# A search over the share of Mg replaced by Cd for a target density of SrMg2BiSb (P3m1)

We seek the share of Mg replaced by Cd at which SrMg2BiSb (P3m1) has a density of 5.274 g/cm³. A deviation of 0.080 g/cm³ is accepted. The density is calculated with PET-OMat-S, using UPET. Only the settings 0, 25, 50, 75 and 100 % can be computed. Values between them are not available.

The search starts at 100 %, which gives 6.548 g/cm³.

The value from the first run is too high. That run used the outermost setting, so nothing lies further in that direction. We therefore turn to 75 %, and obtain 6.159 g/cm³.

Drawing a straight line through the last two points, we expect the target near 18 %. The run at 25 %, the nearest setting, gives 5.322 g/cm³.

That value falls within the tolerance, and the search stops here.